# A wanted density of states near the Fermi level among crystals of space group Pm-3: search notes

Among 8 crystals of space group Pm-3, I want the one whose density of states near the Fermi level comes to 1.61 states/eV per atom within 0.02 states/eV per atom. The density of states near the Fermi level is calculated with LDA in FLEUR, candidate by candidate. I did not relax the structures with the method used for these numbers. They were relaxed with PBEsol first.

I already have the mean atomic mass for each of them:

| candidate | mean atomic mass (u) |
|---|---|
| CoRhMo6 | 92.19 |
| CoPtMo6 | 103.71 |
| V6NiSn | 60.38 |
| V6GaSi | 50.43 |
| CoNiMo6 | 86.67 |
| AlPtMo6 | 99.72 |
| V6NiSi | 49.05 |
| CoAgMo6 | 92.81 |

My choice follows earlier results for crystals of space group Pm-3, in which a higher mean atomic mass mostly came with a lower density of states near the Fermi level.

For CoAgMo6, the first candidate, the density of states near the Fermi level is 1.23 states/eV per atom. Too low, so next a crystal with a lower mean atomic mass: CoNiMo6, at 86.67 u. It gives 1.29 states/eV per atom. A straight line through the last two results puts the target at a mean atomic mass of about 53.92 u. Of the candidates left, V6GaSi is nearest (50.43 u), and it gives 1.62 states/eV per atom. This crystal meets the target of 1.61 states/eV per atom, and the search is over.